# What strain along [001] under uniaxial stress brings the density of La2YScBe4O10 (P1) to a target value

Here the goal is a density of 5.000 g/cm³ for La2YScBe4O10 (P1), within 0.006 g/cm³, and the setting to vary is strain along [001] under uniaxial stress. All runs use PET-OMat-S in UPET 0.3.1. Settings other than -3, -2, -1 and 0 % could not be run, so only those values are covered.

At -3 %, the first calculation comes out at 5.129 g/cm³. So far the result is too high, and stretching a crystal usually lowers its density. That points to -2 %, and running it gave 5.086 g/cm³. Based on a straight line through the previous two runs, about 0.0 % should do it. Running at 0 %, the nearest option, gives 5.003 g/cm³. That matches 5.000 g/cm³ within tolerance, so the search is done.